Sought: a crystal among 11 crystals of space group Pm that contain sulfur with a band gap of 0.866 eV, to within 0.060 eV. Calculations use LDA in GPAW 26.7.0, one candidate after another.

The following values of formation energy for the candidates come from earlier calculations.

| candidate | formation energy (eV/atom) |
|---|---|
| Zn5CdHg2S8 | -0.7010 |
| Cd4TeSe2S | -0.5180 |
| Mg3Zn5S8 | -1.1214 |
| Zn5Cd3S8 | -0.8068 |
| Mg3Zn2Cd3S8 | -1.0435 |
| Mg4Te2SeS | -1.0831 |
| CdCoSb2S2 | -0.3211 |
| Zr3HfPb4S12 | -1.2725 |
| Zn5Cd2HgS8 | -0.7534 |
| Mg3ZnCd4S8 | -1.0198 |
| Mg3Cd5S8 | -1.0018 |

Earlier results for crystals of space group Pm that contain sulfur link formation energy and band gap: where the formation energy is higher, the band gap is mostly smaller. This rule guides the search.

1. The first calculation, for CdCoSb2S2, gives 0.000 eV.
2. The result is too low. Next is Zn5CdHg2S8, whose formation energy is lower at -0.7010 eV/atom, and it gives 0.899 eV.

This crystal is the one that was looked for, so the search ends here.